Among 14 crystals of space group F-43m, one is sought whose formation energy equals -3.059 eV/atom within 0.100 eV/atom. Each candidate is calculated in turn with SevenNet-0 in SevenNet.

Each candidate's mean atomic mass is known beforehand and appears in the following table.

| candidate | mean atomic mass (u) |
|---|---|
| TiCu2Pt | 93 |
| MgAu4Sn | 155 |
| BaNaZrBiO6 | 56 |
| NaLaTiNbO6 | 40 |
| AlCuAgPt | 98 |
| SrCdCuPd | 92 |
| TiNbAlMo | 66 |
| ZrSiO4 | 31 |
| NbCo4Mo | 71 |
| CsRbSnCl6 | 61 |
| TiNbFe4 | 61 |
| BaSrMgTeO6 | 47 |
| Al2SbP | 52 |
| AlCu2Ru | 64 |

The choice is guided by earlier results for crystals of space group F-43m, in which a higher mean atomic mass was mostly accompanied by a higher formation energy.

The first calculation is made for MgAu4Sn and yields -0.194 eV/atom. The value exceeds the target. The next choice is NbCo4Mo, which has a lower mean atomic mass of 71 u, and the calculation gives -0.153 eV/atom. The value for NbCo4Mo runs against the expected trend and lies further from the target. Other factors besides the mean atomic mass play a part, and the search continues. Since the result is above the target, a crystal with a lower mean atomic mass is chosen next. This is NaLaTiNbO6, whose mean atomic mass is 40 u, and its result is -2.848 eV/atom. The last two results, joined by a straight line, indicate a mean atomic mass of about 38 u. The next candidate is therefore ZrSiO4, whose mean atomic mass of 31 u is closest, and the calculation gives -3.004 eV/atom. This is close enough to the target of -3.059 eV/atom, and the search among the crystals ends here.